The strain normal to the plane of TiMn2 (P6_3/mmc) is to be brought to -1.1 %, within 0.2 %, by choosing the biaxial strain in the (0001) plane. Each run is a PBE calculation in Quantum ESPRESSO 7.5. Calculations can only be run at the following settings: -2.4, -1.2, +1.2 and +2.4 %.

Starting at -1.2 %, the calculation gives 1.1 %. At present the value is too high. It is known that a crystal that is stretched in a plane usually gets thinner across it, so the search moves to +2.4 %. This gives -2.3 %.

A straight line through the two latest results meets the target near +1.1 %, so the next run is at +1.2 %: -1.1 %. The result agrees with the target of -1.1 % within the tolerance, so no further runs are needed.